Calculations with the unnamed plane-wave code, using HSE06, are employed to determine the share of Se replaced by S at which the volume per atom of GaCuSe2 (I-42d) equals 18.90 Å³ to within 0.20 Å³. Calculations are, however, available only at 0, 25, 50, 75 and 100 %, so the answer must be drawn from these settings alone.

We begin at 75 %, which gives 19.71 Å³. The result lies above the target, but one run cannot indicate the direction to move. A second run at 25 % gives 21.31 Å³.

The change moved the value away from the target, and 100 %, on the opposite side, is tried next. This yields 18.95 Å³. The target of 18.90 Å³ is reached at 100 %, with a value of 18.95 Å³, after three runs.